Candidates from crystals of space group Pm for a given density

Target: a density of 4.383 g/cm³, within 0.200 g/cm³, for one of 14 crystals of space group Pm. Calculations are done one at a time with PBE in VASP 6.6.1.

The mean atomic mass, already known, is listed for each candidate:

| candidate | mean atomic mass (u) |
|---|---|
| Mn2ZnCdSe4 | 75 |
| Li2H2NCl | 11 |
| Al2Ga2BiAs3 | 78 |
| Ni3IrSi2Ge2 | 71 |
| Al3GaIn4As2P6 | 59 |
| Al5GaAs5P | 51 |
| Si6GeC | 32 |
| Pd5PtSiGe2 | 100 |
| B3As3N8 | 26 |
| BaZrAl4SiGe3 | 58 |
| YAl2InN4 | 39 |
| NbSiC2 | 36 |
| BaSrPb2S4O16 | 43 |
| MgZn2CdS4 | 49 |

Earlier results for crystals of space group Pm show that those with a higher mean atomic mass mostly have a higher density. This guides the choice. Starting with NbSiC2, the density comes out at 4.863 g/cm³. Since the value is too high, a crystal with a lower mean atomic mass is chosen next. This is B3As3N8, with 26 u, and it gives 4.366 g/cm³. Close enough to 4.383 g/cm³, so this crystal is the answer. Stopped after two runs.